Among 11 crystals of three elements, one with a minimum direct gap within 0.100 eV of 0.581 eV is sought. Calculations are performed with PBE in SIESTA 5.4.2 for a single candidate at a time. The following table gives the known mean atomic mass for every candidate.

```
candidate  structure  mean atomic mass (u)
ScTaO4         I-4m2                  48.3
Ag2BrCl       P4/mmm                  82.8
CdHgS2         P-4m2                  94.3
Mg2ZnN2        P-3m1                  28.4
ZnHgS2           R3m                  82.5
BiSbTe3       Pmc2_1                 142.7
ScBN2            R3m                  20.9
Sc3AlN4         R-3m                  27.2
NbCuO3          R-3c                  40.9
ScAl3N4           Cm                  22.7
KLiSe         P4/nmm                  41.7
```

The choice of candidates is guided by earlier results for crystals of three elements, in which a higher mean atomic mass mostly accompanies a smaller minimum direct gap.

The first calculation, for NbCuO3, gives 0.416 eV. This is too low, so a crystal with a lower mean atomic mass is taken next. The choice is Mg2ZnN2, with a mean atomic mass of 28.4 u, and it gives 0.547 eV. The search among the crystals is therefore complete, with this crystal meeting the target of 0.581 eV.